We have 12 crystals of space group P3m1 to choose from. We want one with a minimum direct gap of 1.275 eV, give or take 0.100 eV. Each candidate is calculated in turn with PBEsol in GPAW.

The table below lists the mean nearest-neighbour distance for every candidate, taken from earlier calculations.

| candidate | mean nearest-neighbour distance (Å) |
|---|---|
| MgCdHgSe3 | 2.61 |
| BaTiSe3 | 2.70 |
| MgZnAsI | 2.51 |
| CuAgB2H8 | 1.35 |
| Mg3Zn3Se5S | 2.46 |
| MgZnCd4Te4Se2 | 2.67 |
| ScCuS2 | 2.33 |
| MgCdHgTe3 | 2.80 |
| MgCdHgS3 | 2.49 |
| SiC5 | 1.58 |
| Ti3GeO8 | 1.78 |
| LuCuS2 | 2.37 |

Earlier results for crystals of space group P3m1 link the two properties the opposite way: a larger mean nearest-neighbour distance mostly comes with a smaller minimum direct gap. This holds for crystals of space group P3m1, and we use it to guide the choice. First candidate: MgCdHgSe3. Its minimum direct gap is 0.264 eV. Too low. The next candidate should have a smaller mean nearest-neighbour distance. We choose LuCuS2, whose mean nearest-neighbour distance is 2.37 Å, and get 1.793 eV. A straight line through the last two results puts the target at a mean nearest-neighbour distance of about 2.45 Å. Of the crystals left, Mg3Zn3Se5S comes nearest, at 2.46 Å. It gives 1.703 eV. That is too high. So next we pick a crystal with a larger mean nearest-neighbour distance: MgZnAsI, at 2.51 Å. It gives 0.393 eV. We are below the target. So we look for a smaller mean nearest-neighbour distance. MgCdHgS3, at 2.49 Å, gives 0.739 eV. After five runs, the search stops here without a match. The results so far, read together with the rule that guided the search, put the wanted mean nearest-neighbour distance between 2.46 Å and 2.49 Å. None of the untried candidates falls in that range. The closest result was for Mg3Zn3Se5S, at 1.703 eV.